The search seeks, among 13 point defects in crystals that contain aluminium, one with a maximum gap near the Fermi level of 2.91 eV to within 0.10 eV, calculating each candidate in turn with PBEsol in the unnamed plane-wave code.

Earlier calculations provide the distance to the site's neighbours for every candidate, as shown below.

\begin{tabular}{lrrr}
\hline
candidate & crystal structure & defect & mean distance to neighbours (Å) \\
\hline
Al3Sb2P & Imm2 & Zn-doped, cell of 30 atoms & 2.51 \\
Al4C3 & R-3m & Tl-doped, cell of 49 atoms & 2.09 \\
TaAlO4 & C2/m & N-doped, cell of 36 atoms & 1.99 \\
AlCuSe2 & I-42d & 25\% Ag & 2.56 \\
AlGa3O6 & R3 & Zn-doped, cell of 40 atoms & 2.06 \\
ScAl2GaN4 & Pm & C-doped, +3\% biaxial strain in the (010) plane, cell of 32 atoms & 2.08 \\
AlGaO3 & R32 & Ce-doped, cell of 40 atoms & 2.32 \\
Al2SiGeO7 & Cm & 3.57\% F & 1.69 \\
Sc3AlN4 & R-3m & Pb-doped, cell of 32 atoms & 2.28 \\
AlBN2 & P3m1 & 8.33\% Si & 1.84 \\
AlGa7P8 & P-4m2 & 12.5\% C & 2.07 \\
AlGaIn2P4 & Pm & 6.25\% Si & 2.48 \\
YAl3B4O12 & R32 & Ga-doped, cell of 40 atoms & 1.77 \\
\hline
\end{tabular}

Among point defects in crystals that contain aluminium, a larger distance to the site's neighbours has mostly gone with a smaller maximum gap near the Fermi level in earlier results. The choice of candidates follows this rule.

For Pb-doped Sc3AlN4, the first candidate, the maximum gap near the Fermi level comes out as 0.46 eV. Since the value is too low, AlBN2 with 8.33% Si follows, with its smaller distance to the site's neighbours of 1.84 Å. The result is 3.87 eV. The last two results, joined by a straight line, point to a distance to the site's neighbours near 1.96 Å. Among those left, N-doped TaAlO4 at 1.99 Å is closest, and it gives 2.87 eV. It is thus the crystal sought, found after three runs.